### Which thickness of a film with (001) faces gives SrO (rock salt) the electron affinity I want

Goal: an electron affinity of 1.302 eV for SrO (rock salt), within 0.005 eV, by adjusting the thickness of a film with (001) faces. Calculations: PBE, Quantum ESPRESSO. The only settings available for runs are 7.8, 10.4, 13 and 15.6 Å.

The first run, at 10.4 Å, gives 1.232 eV. Too low so far. With only one point the direction is unclear, so the second run is at 13 Å, giving 1.214 eV. I reversed direction and ran 7.8 Å, which gives 1.301 eV. The target of 1.302 eV is met within the tolerance, and the search stops.